Which of 11 crystals of space group R-3m has a Debye temperature of 220 K, within 20 K? The Debye temperature is calculated with r2SCAN in VASP, one candidate at a time.

The following table gives the known mean atomic mass of every candidate.

```
candidate  mean atomic mass (u)
AlCuO2                       31
YTlSe2                      113
YHg                         145
MgCd                         68
Rh3Ge2Se2                    87
GaCuO2                       41
CrB3                         21
SrCaO2                       40
Y2HfB6                       47
InCuO2                       53
CuScO2                       35
```

Earlier results for crystals of space group R-3m show that those with a higher mean atomic mass mostly have a lower Debye temperature. This guides the choice of candidates.

For Y2HfB6, the first candidate, the Debye temperature comes out at 764 K. To bring the value down, YTlSe2 is chosen for its higher mean atomic mass of 113 u. It yields 214 K. This crystal meets the target of 220 K, and the search stops here.